A target volume per atom among crystals of space group Cm

One candidate at a time, MACE-MPA-0 runs in MACE look for a crystal among 10 crystals of space group Cm with a volume per atom of 13.92 Å³, within 0.70 Å³. Known mean atomic mass of the candidates:

\begin{tabular}{lr}
\hline
candidate & mean atomic mass (u) \\
\hline
GeSnS2 & 63.86 \\
Ti5GeSnC5 & 40.89 \\
Ti3NbO8 & 30.37 \\
InCd2AgSe4 & 95.42 \\
YAl3N4 & 28.23 \\
MgZnTe2 & 86.22 \\
Al2Ga3InSb4As2 & 84.57 \\
Sn4TeSe2S5 & 76.72 \\
Ge7Sn5 & 91.83 \\
Al4GaP5 & 33.25 \\
\hline
\end{tabular}

Earlier results for crystals of space group Cm show that a higher mean atomic mass mostly goes with a larger volume per atom, which guides the choice. Al2Ga3InSb4As2 comes first. Its volume per atom is 28.72 Å³. To come down, the next choice is Al4GaP5, whose mean atomic mass of 33.25 u is lower. It gives 20.74 Å³. The result is too high. Next comes YAl3N4, whose mean atomic mass is lower (28.23 u). It gives 12.55 Å³. From the last two results, a straight line points to a mean atomic mass near 29.07 u. Ti3NbO8 is nearest among those left, with 30.37 u, and gives 12.84 Å³. Outcome: none. By the search rule and the results so far, the mean atomic mass should lie between 30.37 u and 33.25 u. No remaining candidate has a mean atomic mass in that interval. The nearest value came from Ti3NbO8 (12.84 Å³).